This search looks for the biaxial strain in the (010) plane at which the density of ZnCd3Te2Se2 (Cmm2) equals 5.376 g/cm³, with a tolerance of 0.006 g/cm³. The calculations are done with PBE in VASP. Results can be obtained at -0.5, 0, +0.5 and +1 %, but not at intermediate settings.

At 0 %, the starting point, the result is 5.424 g/cm³. So far the result is too high. It is known that stretching a crystal usually lowers its density. The search therefore moves to +0.5 %, which gives 5.393 g/cm³.

A straight line through the last two runs reaches the target at about +0.77 %. The nearest available setting is +1 %, which gives 5.361 g/cm³. The search ends without a match. Settings +0.5 % and +1 % are neighbours, and their results bracket the target of 5.376 g/cm³. Neither is within the tolerance. The nearest result is 5.361 g/cm³, from +1 %. Linear interpolation places the target at about +0.77 %.